To find the pressure at which Ga4SbN3 (P3m1) attains a lattice parameter a of 3.1569 Å, within 0.0008 Å, we performed a series of r2SCAN+rVV10 calculations with VASP 6.6.1. Since runs are possible only at 0, 0.5, 1 and 2 GPa, the answer is restricted to these values.

The search started from 0 GPa, which gives a value of 3.1640 Å.

It is known that pressure usually shortens the lattice parameters. As the current result was too high, this pointed to 1 GPa as the next setting, and the run there gave 3.1564 Å.

This is close enough to the target of 3.1569 Å to fall within the tolerance, which ended the search.

Interpolation between the existing runs indicates that exactly 3.1569 Å corresponds to a setting of about 0.934 GPa.